Using VASP 6.6.1 with PBE, we search for the strain along [001] under uniaxial stress that brings the volume per atom of PbTiO3 (P4mm) to 13.91 Å³ within 0.01 Å³. The accessible settings are restricted to -1.6, -0.8, 0, +0.8 and +1.6 %.

A first calculation at +0.8 % yields 14.12 Å³. Because stretching a crystal usually gives it more volume, a value that is too high points to −0.8 %. It gives 13.98 Å³. The linear estimate is about −1.60 %. Its nearest available setting, −1.6 %, returns 13.91 Å³. This is within tolerance of the target, and no further runs are needed.